Adjusting pressure to obtain a given lattice parameter c for HfSnPb2O6 (I4mm)

Using GPAW with PBEsol, I determine at which pressure the lattice parameter c of HfSnPb2O6 (I4mm) is 8.1645 Å, to within 0.0050 Å. The set of settings I can compute is fixed to 0, 2, 4 and 6 GPa, and no other setting can be checked.

Run 1 is at 0 GPa. It gives 8.2666 Å. So far the value is too high. It is known that pressure usually shortens the lattice parameters. I therefore choose 4 GPa as the next setting and obtain 8.1972 Å.

The linear estimate from the last two runs is about 5.9 GPa. The closest setting is 6 GPa. It gives 8.1657 Å. This is close enough to 8.1645 Å, so no further run is needed.